We look for the shear strain between [010] and [001] at which Ni2CuSn (Amm2) has a mean nearest-neighbour distance of 2.5675 Å, within 0.0006 Å, and run PET-OMat-S calculations in UPET to find it. The data set contains runs at 0, +1.12, +2.25 and +3.38 % only.

We start at 0 % and obtain 2.5694 Å. A value that is too high at the outermost setting leaves only one direction open. The search therefore tries +2.25 % next and obtains 2.5633 Å. The last two runs, joined by a straight line, point to about +0.7 %. The closest available setting, +1.12 %, gives 2.5671 Å. That matches the target of 2.5675 Å within the tolerance, and the search ends after three runs.